### A target minimum optical phonon frequency among crystals of the CdI2 type

We screen 10 crystals of the CdI2 type for a minimum optical phonon frequency of 419.37 cm⁻¹, with a tolerance of 10.00 cm⁻¹. Each calculation uses LDA in SIESTA and treats a single candidate.

The following table lists the volume per atom of every candidate from earlier calculations.

| candidate | volume per atom (Å³) |
|---|---|
| Nb2N | 13.26 |
| SiO2 | 9.01 |
| GeO2 | 10.56 |
| VS2 | 15.45 |
| MgI2 | 32.60 |
| SnO2 | 12.87 |
| NaGe2 | 22.43 |
| ZrS2 | 20.73 |
| Co2Ir | 11.55 |
| VTe2 | 23.52 |

Among crystals of the CdI2 type, those with a larger volume per atom mostly have a lower minimum optical phonon frequency, according to earlier results. The search uses this trend.

We compute VTe2 first and obtain 111.35 cm⁻¹.

This falls short of the target. The next candidate has a smaller volume per atom. We choose GeO2, with 10.56 Å³, which yields 417.39 cm⁻¹.

It matches 419.37 cm⁻¹ within the tolerance. The search ends after two runs.